Pressure required for a target lattice parameter c in SiGe (P3m1)

At which pressure does SiGe (P3m1) have a lattice parameter c of 12.846 Å, within 0.009 Å? This is determined with MACE-MPA-0 calculations in MACE 0.3.16. Calculations can be set up at 0, 1, 2 and 4 GPa and at no other settings.

At 0 GPa, the result is 12.940 Å. The value is too high. Since pressure usually shortens the lattice parameters, the next run uses 1 GPa, which gives 12.890 Å.

A linear estimate from the last two runs puts the target at about 1.9 GPa. The run at 2 GPa, the closest setting, gives 12.842 Å. That meets the target within the tolerance. The search stops here after three runs.